Our question is which of 11 crystals that contain oxygen has a mean nearest-neighbour distance equal to 1.948 Å, within a tolerance of 0.009 Å. We answer it by calculating one candidate at a time, with SevenNet-0 in SevenNet.

The following table lists the known mean atomic mass of each crystal.

```
candidate      structure  mean atomic mass (u)
BaLaAlO4            I4mm                    52
AlInO3               R32                    38
TiSnPb2O6           Amm2                    68
Mg2TiGeO6             R3                    27
CaTi2PbO6           Imm2                    44
Cd3SeO2            P-3m1                    75
Ba4TiTa2FeO12     I4/mmm                    60
Ta2NbMoO8            P-1                    57
ZrTi2GeO8            P-1                    32
Zn4SnO5              R3m                    46
ZrTiPb2O6         P4/mmm                    65
```

Within crystals that contain oxygen, earlier results show that the mean nearest-neighbour distance is mostly larger when the mean atomic mass is higher. This observation guides the choice that follows. We begin with Cd3SeO2. Its mean nearest-neighbour distance comes out as 2.487 Å. We are above the target, so we look for a lower mean atomic mass. The choice falls on Mg2TiGeO6, with 27 u, which gives 1.952 Å. This crystal therefore meets the target of 1.948 Å, and the search is complete. It took two runs.